At what biaxial strain in the (001) plane does ZrSnPb2O6 (Pmm2) reach a density of 8.51 g/cm³, to within 0.01 g/cm³? I run PET-OMAD-S calculations in UPET 0.3.1 to answer that. Keep in mind that the setup allows -1, -0.5, 0, +0.5 and +1 % and nothing else.

My first run is at +1 %. It gives 8.41 g/cm³.

So far the value comes out too low. I choose 0 % next because stretching a crystal usually lowers its density, and it gives 8.51 g/cm³.

That result is close enough to 8.51 g/cm³, and the search ends after two runs.